I ran PBE in Quantum ESPRESSO to find the pressure at which Sc2AlGaO6 (Cm) reaches a density of 4.21 g/cm³. The tolerance was 0.01 g/cm³. The settings available to me are 0, 2.5, 5 and 7.5 GPa, and nothing in between.

I started at 0 GPa. That gives 4.12 g/cm³.

Right now the value is too low. Since pressure raises the density, I moved to 5 GPa. The value there is 4.29 g/cm³.

A linear estimate through the last two runs points to about 2.6 GPa. 2.5 GPa is the nearest setting available, and it gives 4.21 g/cm³.

That is within the tolerance, so the search stops here.

I have put every run in the table below, in order.

| pressure (GPa) | density (g/cm³) |
|---|---|
| 0 | 4.12 |
| 5 | 4.29 |
| 2.5 | 4.21 |